The search covers 10 crystals that contain sodium. Sought: a minimum direct gap of 2.164 eV within 0.100 eV, calculated with PBE in the unnamed code, one candidate per run. Known formation energy per candidate, taken from previous calculations:

```
candidate         formation energy (eV/atom)
Na3CuBr4 (P-43m)                       -1.25
Na3SI (Pm-3m)                          -1.16
NaYZr2O6 (Amm2)                        -3.08
NaLiTa2O6 (R32)                        -2.65
Na2PtC2 (P-3m1)                        -0.12
Na3CuI4 (P-43m)                        -1.03
NaNbSe3 (R3c)                          -0.73
NaLaSO (P4/nmm)                        -2.30
Na3CuCl4 (P-43m)                       -1.43
Na4LiF5 (I4/mmm)                       -2.72
```

Guide for the search: in crystals that contain sodium, earlier results pair a higher formation energy mostly with a smaller minimum direct gap.

1. Run 1: Na4LiF5. Result 6.116 eV.
2. A higher formation energy should lower the result. Candidate Na2PtC2 (-0.12 eV/atom) gives 0.369 eV.
3. From a linear estimate the target lies at a formation energy of about -0.93 eV/atom. Na3CuI4, with -1.03 eV/atom, comes nearest of those left and gives 2.136 eV.

This crystal is the one sought. Search complete.